Screening crystals of space group R32 by minimum direct gap

Which of these 13 crystals of space group R32 has a minimum direct gap of 4.989 eV, within 0.200 eV? I calculate the minimum direct gap one candidate at a time, with HSE06@PBE in GPAW. Structural relaxation was done separately, with PBEsol.

The table gives the known mean atomic mass of every candidate.

```
candidate   mean atomic mass (u)
RbLiNb2O6                     37
LaAl2BO6                      30
ZnSiO3                        28
SrHfAl2O6                     42
YAl2InO6                      35
AlGaS3                        39
CsBe2BO3F2                    28
YGa2InO6                      44
LuYAl2O6                      41
SrZrAl2O6                     33
CsLiNb2O6                     42
KLiBi2O6                      56
Al3InO6                       29
```

My choice follows earlier results for crystals of space group R32, in which the minimum direct gap is mostly smaller where the mean atomic mass is higher. I start with YAl2InO6. Its minimum direct gap comes out at 3.951 eV. Below target. The next choice is LaAl2BO6, with a lower mean atomic mass of 30 u, giving 4.929 eV. So this is the one, and I stop here.